At what strain along [11-20] under uniaxial stress does the density of NaInO2 (R-3m) reach 5.50 g/cm³, to within 0.01 g/cm³? Calculations with MACE-MPA-0 in MACE answer the question. Any answer has to come from a short list, since runs are available at -2, -1, 0, +1 and +2 % and nowhere in between.

We begin at −1 %, which yields 5.47 g/cm³. Because stretching a crystal usually lowers its density, a value that is too low points towards −2 %. Running that setting yields 5.50 g/cm³. The result is within the tolerance, so the search finishes after two runs.